Setting the mean nearest-neighbour distance of ZrHfSn2S8 (P3m1) by means of the biaxial strain in the (0001) plane

This section determines the biaxial strain in the (0001) plane at which ZrHfSn2S8 (P3m1) has a mean nearest-neighbour distance of 2.5741 Å, to within 0.0010 Å, using PBE+D3(BJ) calculations in VASP. I could run the calculations only at the following settings: -0.8, 0, +0.8 and +1.6 %.

The first run, at 0 %, gave 2.5629 Å. The last result was too low, and because stretching a crystal usually moves its atoms apart, the following run used +1.6 %. It returned 2.5776 Å. Since the target falls between the values at 0 % and +1.6 %, the next run was at +0.8 %, between the two. The result was 2.5705 Å. This search found no suitable setting. For the neighbouring settings +0.8 % and +1.6 %, the results lie on either side of 2.5741 Å, each outside the tolerance. I take +1.6 %, at 2.5776 Å, as the closest, and linear interpolation suggests about +1.21 %.